Search among 10 films that contain molybdenum for a surface energy of 2.158 J/m², within 0.040 J/m². Each candidate is calculated separately with PBEsol, using VASP. Earlier calculations give the mean nearest-neighbour distance for each candidate, as listed below.

```
candidate,crystal structure,film,mean nearest-neighbour distance (Å)
HfMoN2(11-20),P-6m2,6.0 Å,2.06
TaMo2(001),Cmcm,9.0 Å,2.68
WMoN2(11-20),P-6m2,8.5 Å,2.11
CoMoSi(110),half-Heusler,9.7 Å,2.31
TiMo(010),Cmmm,13.9 Å,2.64
FeMoSi2(001),P2_1,4.7 Å,2.38
NbWMo(11-20),P3m1,6.7 Å,2.68
Ni3Mo(100),Pmmn,8.4 Å,2.45
FePt2Mo(110),P4/mmm,7.7 Å,2.59
Ta2WMo2(010),Fmmm,6.8 Å,2.71
```

The choice is guided by earlier results for films that contain molybdenum: in these, a larger mean nearest-neighbour distance mostly comes with a higher surface energy.

The first candidate is NbWMo(11-20). Its surface energy comes out at 3.178 J/m².

The last result is too high, so the next candidate has a smaller mean nearest-neighbour distance: WMoN2(11-20), with 2.11 Å. It gives 2.148 J/m².

This is the crystal that was looked for. The search took two runs.